Using r2SCAN in the unnamed code, we will search for the share of O replaced by As at which the lattice parameter c of SnO2 (rutile) comes to 3.1997 Å, allowing a deviation of 0.0060 Å. In this tutorial, the only settings we can run are 0, 3.12, 6.25 and 12.5 %.

The first calculation, at 12.5 %, gives 3.3130 Å. With the first run at the end of the range and its value too high, the settings on one side are all that is left. The run with 6.25 % gives 3.2580 Å. Right direction, not far enough. So the next setting is 3.12 %, and the result is 3.2253 Å. Using a straight line through the two latest results, the estimate is about 0.7 %. The closest setting we can use is 0 %, and it yields 3.2008 Å. Since this lies within the tolerance, no further runs are needed.

Below, each run from the steps above appears once, in the same order as in the text.

\begin{tabular}{lr}
\hline
share replaced (\%) & c (Å) \\
\hline
12.5 & 3.3130 \\
6.25 & 3.2580 \\
3.12 & 3.2253 \\
0 & 3.2008 \\
\hline
\end{tabular}